The aim was to find which of 8 point defects in crystals that contain indium had a maximum gap near the Fermi level of 0.286 eV, within 0.070 eV. The maximum gap near the Fermi level was calculated for one candidate at a time with LAK in VASP 6.6.1. Earlier calculations had already given the change in volume per atom for every candidate. These values are shown in the table.

```
candidate	crystal structure	defect	change in volume (%)
In5AsP4	R3m	25% S	3.48
Ga2InN3	R3	Cd-doped, cell of 24 atoms	0.35
ScAl2InN4	R-3m	12.5% Si	-0.80
Al5InSb6	Pm	Sn-doped, cell of 24 atoms	2.78
Al3In2N5	R-3m	Ti-doped, cell of 40 atoms	-1.18
AlIn4As5	R3m	25% Cd	-0.09
In2CdO4	spinel	25% Mg	-3.78
In5As2P3	I-4m2	10% Si	-2.28
```

The search drew on earlier results for point defects in crystals that contain indium, in which a larger change in volume per atom mostly coincided with a smaller maximum gap near the Fermi level. The search began with Sn-doped Al5InSb6, which gave 0.453 eV. Too high. A larger change in volume per atom was sought, and In5AsP4 with 25% S, at 3.48 %, gave 0.332 eV. With this result inside the tolerance, the crystal was identified and no further candidates were examined. The search used two runs.